This search asks which strain along [11-20] under uniaxial stress gives GaP (wurtzite) a uniaxial stress of -1.461 GPa, to within 0.100 GPa. Each step is a PBEsol calculation in VASP. We can compute the crystal only at -1, -0.5, +0.5 and +1 %.

The search opens at -0.5 % with a result of -0.717 GPa.
So far the result is too high, and physics points the way: more stretching needs more tensile stress. The search therefore tries -1 % and obtains -1.447 GPa.
At -1 %, the result of -1.447 GPa lies within the tolerance, and the search ends after two runs.